### GaN (zinc blende): finding the share of Ga replaced by In that gives the wanted volume per atom

The question here is which share of Ga replaced by In gives GaN (zinc blende) a volume per atom of 15.474 Å³, within 0.200 Å³. I calculated it with PET-MAD-S 1.6 in UPET 0.3.1. Runs are possible at 0, 25, 50, 75 and 100 % and at no other settings.

Starting at 0 %, I get 11.370 Å³. The next run uses 25 % and gives 12.352 Å³. I chose it because the first run, made at the extreme setting, gave a result that was too low, so only settings on one side were left. Right direction, not far enough yet. Next is 75 %, giving 14.438 Å³. Drawing a straight line through the last two results puts the target near 100 %. So next is 100 %, giving 15.595 Å³. That is close enough to 15.474 Å³, so I ended the search here.

All runs mentioned so far, in the order I made them:

| share replaced (%) | volume per atom (Å³) |
|---|---|
| 0 | 11.370 |
| 25 | 12.352 |
| 75 | 14.438 |
| 100 | 15.595 |